### Pressure required for a target minimum direct gap in AlAs (zinc blende)

Calculations with PBEsol in GPAW are used to find the pressure at which AlAs (zinc blende) has a minimum direct gap of 2.11 eV, within 0.03 eV. No settings other than 0, 2, 4 and 6 GPa can be used for runs.

The first run, at 6 GPa, gives 2.45 eV. 4 GPa was chosen next and gave 2.27 eV. It was selected because the first run, made at an extreme setting, gave a value that was too high, which leaves only the settings on one side. A straight-line estimate through the last two points gives about 2.2 GPa. The nearest available setting is 2 GPa, and it yields 2.09 eV. The result is close enough to 2.11 eV, so the search is ended. In total, three runs were made.